## The band gap of crystals that contain scandium: selecting a candidate with a desired value

Which of 13 crystals that contain scandium has a band gap of 4.1 eV, to within 0.1 eV? To answer this, the band gap is calculated with PBEsol in VASP for one candidate at a time.

Previous calculations supply the following values of the volume per atom for the candidates.

```
candidate              structure  volume per atom (Å³)
ScAl3O6                    P-3m1                   9.7
ScAl2InS6                     R3                  19.1
ScFeS3          cubic perovskite                  17.2
YScIn2N4                     R3m                  12.6
Sc5GaN6                     Amm2                  12.8
ScPb2PO6                  P4/mmm                  11.9
Y2ScAlGa4N8                 P3m1                  13.1
Sc2AlGa3N6                    Pm                   9.9
ScAl2InN4                     Cm                  12.6
ScGa2In3Cu6O12             P-31m                  12.6
Sc2GeTe4                    R-3m                  28.9
Ce2YScO6                    P3m1                  13.5
LaYScAlO6                    I-4                  11.5
```

In earlier results for crystals that contain scandium, the volume per atom and the band gap mostly move in opposite directions, those with a larger volume per atom having a smaller band gap. This serves as a guide to the choice.

1. The search begins with Sc5GaN6, whose band gap is calculated to be 0.7 eV.
2. To raise the result, the search moves to a smaller volume per atom, selecting ScAl3O6 (9.7 Å³). The value obtained is 4.1 eV.

This crystal is therefore the one sought, and the search ends.